Which of 11 crystals of four elements has an effective electron mass of 0.6 mₑ, within 0.1 mₑ? We calculate the effective electron mass for one candidate at a time, using optB86b-vdW in VASP 6.6.1. The atomic positions and cell shapes had already been relaxed with r2SCAN. The present calculations start from those structures.

The minimum direct gap of each candidate has been calculated before. These results are collected below.

| candidate | structure | minimum direct gap (eV) |
|---|---|---|
| Al3In2As3P2 | R3m | 0.902 |
| ZnAlGaSe4 | I-4 | 1.927 |
| SrCaHf2O6 | I-42m | 4.259 |
| AlIn2As2P | Imm2 | 0.501 |
| TaNb2AsO10 | Pm | 0.871 |
| Ba2HfTiO6 | Amm2 | 3.013 |
| BaSrTi2O6 | Cm | 2.291 |
| NbPb2BiO6 | Amm2 | 1.917 |
| CaTi2PbO6 | P4/mmm | 2.049 |
| BaCaHf2O6 | I-42m | 4.166 |
| MgAl2SnO6 | R32 | 1.727 |

Among crystals of four elements, a larger minimum direct gap has mostly gone with a larger effective electron mass in earlier results. This helps us decide which candidate to try.

Our first calculation is for Al3In2As3P2. The effective electron mass is 0.1 mₑ. The value is below the target. We therefore choose MgAl2SnO6, which has a larger minimum direct gap of 1.727 eV, and obtain 0.3 mₑ. Following the straight line through the last two results leads to a minimum direct gap near 2.965 eV. The best match left is Ba2HfTiO6, at 3.013 eV. Its value is 2.8 mₑ. The last two results define a straight line. It reaches the target at a minimum direct gap of roughly 1.881 eV, so we take NbPb2BiO6, with 1.917 eV. The result is 0.6 mₑ. That is close enough to 0.6 mₑ, and the search ends with this crystal.